### Looking among films with (0001) faces for a given surface energy

I go through 14 films with (0001) faces one by one, calculating the surface energy with PET-MAD-S 1.6 in UPET 0.3.1, until one is within 0.08 J/m² of 1.25 J/m².

Earlier calculations give the following mean nearest-neighbour distance for the candidates:

| candidate | crystal structure | film | mean nearest-neighbour distance (Å) |
|---|---|---|---|
| Mg(0001) | hcp | 20.6 Å | 3.18 |
| CaMg2Sb2(0001) | P-3m1 | 22.7 Å | 2.91 |
| ZnIr2Si2(0001) | P-3m1 | 16.5 Å | 2.43 |
| GeO2(0001) | P3_221 | 5.8 Å | 1.69 |
| Y2O3(0001) | R-3c | 10.1 Å | 2.17 |
| Cu9Au2Pt(0001) | P-3m1 | 19.2 Å | 2.59 |
| VSi2(0001) | P6_422 | 10.6 Å | 2.46 |
| Lu(0001) | hcp | 10.7 Å | 3.34 |
| Ag(0001) | hcp | 7.1 Å | 2.90 |
| Li3Bi(0001) | P6_3/mmc | 12.7 Å | 2.74 |
| CuS(0001) | P6_3/mmc | 21.6 Å | 2.20 |
| In2S3(0001) | R-3c | 8.9 Å | 2.58 |
| Ga2O3(0001) | R-3c | 9.1 Å | 1.87 |
| Si3N4(0001) | P6_3/m | 5.9 Å | 1.65 |

For films with (0001) faces, earlier results suggest that the surface energy is mostly lower where the mean nearest-neighbour distance is larger. I pick candidates on that basis.

I start with Y2O3(0001): 1.65 J/m². The result is too high. Next is ZnIr2Si2(0001), with a mean nearest-neighbour distance of 2.43 Å, which is larger. It gives 1.56 J/m². A straight line through the last two results puts the target at a mean nearest-neighbour distance of about 3.33 Å. Of the candidates left, Lu(0001) is nearest (3.34 Å), and it gives 1.24 J/m². This is the crystal I was looking for, and the search ends after three runs.